The aim here is to find at which pressure the lattice parameter a of SnS2 (P6_3mc) comes to 3.6016 Å, within 0.0040 Å. I answer this with rev-vdW-DF2 calculations in Quantum ESPRESSO. Calculations can be carried out only at the following settings: 0, 2, 4, 6 and 8 GPa.

The first run, at 0 GPa, gave 3.6892 Å.
It is known that pressure usually shortens the lattice parameters. As my value so far was too high, I moved to 4 GPa, where the calculation gave 3.6364 Å.
From a linear estimate through the last two points, the target should lie at roughly 6.6 GPa. I chose 6 GPa as the nearest available setting, which gave 3.6135 Å.
This step went the right way but fell short, so the next run used 8 GPa. It gave 3.5920 Å.
No available setting reached the target. The neighbouring settings 6 GPa and 8 GPa gave results on either side of 3.6016 Å, but neither fell within the tolerance. The closer of the two was 8 GPa, with 3.5920 Å, and a linear interpolation between them places the target at about 7.1 GPa.